The task is to find the pressure at which AlSb (zinc blende) has a volume per atom of 28.5 Å³, within 0.2 Å³. Calculations with r2SCAN, run in the unnamed code, provide the answer. The available runs cover -2, -1, 0, 0.9, 2.1, 4.5, 9, 15, 22.5 and 30 GPa and nothing in between.

A first run at 0 GPa returns 29.5 Å³. So far the result is too high, and pressure lowers the volume per atom. That points the search toward 15 GPa, where the value becomes 24.6 Å³.

A straight line through the last two runs reaches the target at about 3.06 GPa. The nearest available setting is 2.1 GPa, which gives 28.5 Å³. This lies close enough to the target to end the search.